We have 9 crystals of space group Cmc2_1 and want the one whose band gap is 0.440 eV, within 0.070 eV. Each candidate gets its own PBE calculation in Quantum ESPRESSO 7.5, one after another. Each candidate's formation energy is already known from earlier calculations, and the table below lists them:

```
candidate	formation energy (eV/atom)
Cs2S3	-0.8425
LaTaN2F2	-2.1925
WP2	-0.4010
Rb2S3	-0.8069
Ti2SN2	-1.2647
Ti2N2O	-1.8504
HfSiTe4	-0.4239
Sc2TiGeO7	-2.7133
K2S3	-0.8072
```

So, going by earlier results for crystals of space group Cmc2_1, a higher formation energy mostly means a smaller band gap, and that is how the candidate is chosen. Our first pick is K2S3. It comes out at 1.266 eV. The result is too high, so a crystal with a higher formation energy comes next: HfSiTe4, with a formation energy of -0.4239 eV/atom. It gives 0.468 eV. This is the one we wanted, and the search ends after two runs.